For TiAlAs (Fdd2), the biaxial strain in the (001) plane giving a density of 5.06 g/cm³ within 0.02 g/cm³ is located with optB88-vdW calculations in VASP. Runs exist for 0, +1.2, +2.4 and +3.6 % and for no other setting.

We start at 0 %, which gives 5.15 g/cm³. The value so far is too high. Since stretching a crystal usually lowers its density, the next setting is +1.2 %, which gives 5.05 g/cm³.

This is within tolerance of the target, and the search ends. By interpolation, the value would be exactly 5.06 g/cm³ at about +1.08 %.